The task: among 10 films that contain nitrogen, find one whose minimum direct gap is 0.523 eV, within 0.100 eV. We run PBEsol in the unnamed plane-wave code for one crystal at a time.

Earlier calculations give the mean nearest-neighbour distance of each candidate. Here they are.

| candidate | crystal structure | film | mean nearest-neighbour distance (Å) |
|---|---|---|---|
| ScN(110) | zinc blende | 8.6 Å | 2.041 |
| Li5NCl2(11-20) | R-3m | 9.0 Å | 2.111 |
| GaAgBrN(11-20) | R3m | 5.0 Å | 2.080 |
| Y3AlN4(11-20) | R-3m | 5.0 Å | 2.154 |
| AlGa4P2N3(11-20) | R3m | 3.4 Å | 1.958 |
| NaPN2(110) | I-42d | 8.8 Å | 1.801 |
| CsCN(010) | Amm2 | 11.5 Å | 1.855 |
| TaZn2N3(100) | Cmc2_1 | 9.7 Å | 1.929 |
| Zn2GaNO2(100) | Cmc2_1 | 4.8 Å | 1.897 |
| Y2ScInN4(010) | C2/m | 6.7 Å | 2.136 |

To choose, we use what earlier results show for films that contain nitrogen. Those with a larger mean nearest-neighbour distance mostly have a smaller minimum direct gap.

We begin with TaZn2N3(100) and get 2.421 eV.

We are above the target. So we look for a larger mean nearest-neighbour distance. Li5NCl2(11-20), at 2.111 Å, gives 1.668 eV.

Too high. The next candidate should have a larger mean nearest-neighbour distance. We choose Y3AlN4(11-20), whose mean nearest-neighbour distance is 2.154 Å, and get 0.235 eV.

The linear estimate from the last two results is a mean nearest-neighbour distance of about 2.145 Å. Y2ScInN4(010), at 2.136 Å, is the nearest one left. Its result is 0.880 eV.

After four runs, the search stops here without a match. The results so far, read together with the rule that guided the search, put the wanted mean nearest-neighbour distance between 2.136 Å and 2.154 Å. None of the untried candidates falls in that range. The closest result was for Y3AlN4(11-20), at 0.235 eV.